Task: find the pressure that brings the lattice parameter b of AlNiCu (Imma) to 4.77 Å (tolerance 0.01 Å). Method: r2SCAN, program: the unnamed code. The set of settings for which results can be obtained is limited to 0, 1.5, 3, 4.5 and 6 GPa.

First run: 0 GPa, result 4.83 Å. The last result is too high, and pressure usually shortens the lattice parameters. Accordingly, 3 GPa is tried next. It yields 4.80 Å. From the last two runs, a straight line puts the target near 6.0 GPa. Taking the closest setting, 6 GPa, gives 4.77 Å. This meets the target 4.77 Å within the tolerance. The search ends, having taken three runs.